## Searching films with (001) faces for a target electron affinity

In this exercise, the electron affinity of 9 films with (001) faces is calculated one candidate at a time, using PBEsol in GPAW 26.7.0, until one comes within 0.09 eV of 2.33 eV.

From previous calculations we already know the band gap of each candidate. These values are collected in the following table.

```
candidate,crystal structure,film,band gap (eV)
LaLuO3(001),Pnma,5.8 Å,3.1
Bi2O3(001),P-42_1c,11.1 Å,1.8
Co2SbAsSe2(001),P2_1,17.4 Å,0.2
WPbO4(001),I4_1/a,8.9 Å,2.9
Si(001),diamond,"12.2 Å, H-capped",1.0
SrZrO3(001),Pnma,8.6 Å,3.6
SnF2(001),P2_12_12_1,8.2 Å,3.6
BiSeCl(001),Pnma,11.2 Å,1.6
CaSeO4(001),I4_1/a,5.8 Å,3.7
```

In earlier results for films with (001) faces, crystals with a larger band gap have usually had a smaller electron affinity. The search makes use of this trend. Our first candidate, Si(001), gives 3.96 eV. Since the value is too high, we try WPbO4(001), whose band gap is larger at 2.9 eV. The result is 4.06 eV. The rule of thumb fails here: WPbO4(001) lies further from the target than before. The band gap is not all that counts, and the search continues. Since the value is too high, we try SrZrO3(001), whose band gap is larger at 3.6 eV. The result is 2.27 eV. That is within the tolerance, so the search ends here after three runs.